Finding the biaxial strain in the (0001) plane at which NaBiS2 (R-3m) reaches a target mean nearest-neighbour distance

In this section I look for the biaxial strain in the (0001) plane that brings the mean nearest-neighbour distance of NaBiS2 (R-3m) to 2.886 Å, within 0.002 Å, with calculations done in GPAW 26.7.0 at the PBE level. Only the settings -1.6, -0.8, 0, +0.8 and +1.6 % were available for the runs.

The first run, at 0 %, gives 2.877 Å. It is known that stretching a crystal usually moves its atoms apart. As the current value was too low, this pointed towards +1.6 %, and that run returned 2.894 Å. A linear estimate from the last two runs puts the target near +0.85 %, so I chose the nearest available setting, +0.8 %, where the result is 2.886 Å. This value is sufficiently close to the target, and so no further runs were needed.